Calculations with SevenNet-l3i5+D3(BJ) in SevenNet were used to find the biaxial strain in the (11-20) plane at which Zr3Hf2O10 (R-3m) attains a density of 7.69 g/cm³, within 0.02 g/cm³. No settings other than -1.5, 0, +1.5 and +3 % can be used in the calculations.

At -1.5 %, the first calculation yielded 8.07 g/cm³. The result up to this point was too high. This, together with the fact that stretching a crystal usually lowers its density, led to 0 % being calculated next, and 7.95 g/cm³ was obtained. A linear estimate from the last two runs places the target near +3.2 %. The run was made at +3 %, the closest setting available, and gave 7.70 g/cm³. The target of 7.69 g/cm³ was thus met within the tolerance, and no further runs were made.